The task is to find, among 10 films with (11-20) faces that contain selenium, one with an ionisation energy of 5.765 eV, give or take 0.050 eV. Each candidate is calculated in turn with WC in GPAW. The crystal structures were relaxed beforehand with r2SCAN. Earlier calculations already give the band gap of each candidate. The table below lists them.

\begin{tabular}{lrrr}
\hline
candidate & crystal structure & film & band gap (eV) \\
\hline
ZnHgSeS(11-20) & P3m1 & 8.1 Å & 1.4 \\
MgPbSe2(11-20) & R-3m & 6.1 Å & 0.2 \\
Zn2BeSeS2(11-20) & P3m1 & 7.5 Å & 2.7 \\
MgZnSeS(11-20) & R3m & 6.0 Å & 2.5 \\
ZnCdTeSe(11-20) & R3m & 6.4 Å & 1.5 \\
Sn3Te2Se(11-20) & P-3m1 & 4.4 Å & 1.0 \\
MgHgTeSe(11-20) & R3m & 8.9 Å & 1.5 \\
GeSnTeSe(11-20) & R3m & 6.3 Å & 0.6 \\
Ca2TeSe(11-20) & R3m & 9.5 Å & 2.4 \\
ZnCdSe2(11-20) & R3m & 8.3 Å & 1.6 \\
\hline
\end{tabular}

For films with (11-20) faces that contain selenium, the band gap and the ionisation energy tend to rise together. Earlier results show that a larger band gap mostly means a higher ionisation energy. The search follows that hint.

Starting with GeSnTeSe(11-20), we get 4.854 eV. The result is too low. The next pick is ZnCdSe2(11-20), with a larger band gap of 1.6 eV. It returns 5.758 eV. That result is close enough to the target of 5.765 eV. The search ends with this crystal.